Out of 14 films that contain germanium, one with a maximum atomic spin moment of 3.238 μB is wanted, within 0.050 μB. The maximum atomic spin moment of each candidate is calculated separately, with LDA in CP2K. All calculations used structures that had been relaxed beforehand with PBEsol. The following table gives the density of states near the Fermi level of the candidates, based on earlier calculations.

| candidate | crystal structure | film | DOS within 0.2 eV of the Fermi level (states/eV per atom) |
|---|---|---|---|
| MnCoGe(11-20) | P6_3/mmc | 4.0 Å | 0.9 |
| MgMnGe(100) | P4/nmm | 7.7 Å | 0.8 |
| MgMn2GaGe2(100) | – | 8 Å, Ga at the surface | 0.5 |
| MnNi2Ge(110) | Heusler | 4.0 Å | 0.7 |
| FeGe(001) | P2_13 | 4.6 Å | 0.9 |
| MgMn2InGe2(100) | – | 8 Å, In at the surface | 0.6 |
| Fe3Ge2(11-20) | P-6m2 | 3.9 Å | 1.1 |
| Fe3Ge(111) | Cu3Au type | 8.3 Å | 0.7 |
| MnFeGe2(100) | P2_1 | 4.6 Å | 0.7 |
| Fe5Si2Ge3(10-10) | – | 7 Å, Si at the surface | 0.7 |
| Fe5Ge3Sn2(10-10) | – | 7 Å, Sn at the surface | 0.8 |
| CaMn2Ge2(100) | I4/mmm | 7.9 Å | 0.7 |
| MnGe(001) | P2_13 | 7.0 Å | 0.7 |
| MgMn2ZnGe2(100) | – | 8 Å, Zn at the surface | 0.7 |

In earlier results for films that contain germanium, the density of states near the Fermi level and the maximum atomic spin moment mostly move in opposite directions, so that a higher density of states near the Fermi level tends to mean a smaller maximum atomic spin moment. The candidates are picked with this in mind.

We start with Fe3Ge2(11-20), which gives 2.361 μB. This is too low, so the next candidate has a lower density of states near the Fermi level: MnCoGe(11-20), whose density of states near the Fermi level is 0.9 states/eV per atom. It gives 3.197 μB. With this result, the search for a crystal near 3.238 μB is complete.